## Finding the right density among crystals that contain tellurium

Here the search runs over 11 crystals that contain tellurium: the aim is a density of 5.687 g/cm³, within 0.100 g/cm³, and each candidate is calculated on its own with LDA in SIESTA 5.4.2. The mean atomic mass of each candidate is already known, and is listed below.

\begin{tabular}{lr}
\hline
candidate & mean atomic mass (u) \\
\hline
WMoTe2S2 (P-6m2) & 100 \\
Mo2TeS3 (Imm2) & 69 \\
Mg2TeSe (R3m) & 64 \\
BiSbTeSe2 (P2/m) & 123 \\
Cd2Hg2TeSeS2 (Amm2) & 112 \\
LiSbTe2 (Pnnm) & 96 \\
TaMoTe4 (P-6m2) & 131 \\
Ge4TeSeS2 (C2/m) & 70 \\
PbBiSbTe4 (I-4m2) & 150 \\
MgCd2HgTe4 (I-4) & 120 \\
TaTe4 (P4/mcc) & 138 \\
\hline
\end{tabular}

Earlier results for crystals that contain tellurium show that those with a higher mean atomic mass mostly have a higher density as well, which helps to guide the choice.

For MgCd2HgTe4, the first crystal calculated, the density is 5.999 g/cm³.

That is too high, so the next candidate should have a lower mean atomic mass: WMoTe2S2, with 100 u. It gives 8.169 g/cm³.

Contrary to the rule of thumb, WMoTe2S2 takes us further from the target, a reminder that the mean atomic mass is not the whole story. We carry on. To bring the value down, the next choice has a lower mean atomic mass: Mg2TeSe, at 64 u, giving 3.611 g/cm³.

A linear estimate from the two latest results places the target at about 80 u in mean atomic mass. Ge4TeSeS2, at 70 u, is the closest remaining candidate, giving 5.473 g/cm³.

That is too low, so the next candidate should have a higher mean atomic mass: LiSbTe2, with 96 u. It gives 5.732 g/cm³.

With that result, the search has found its crystal, after five runs.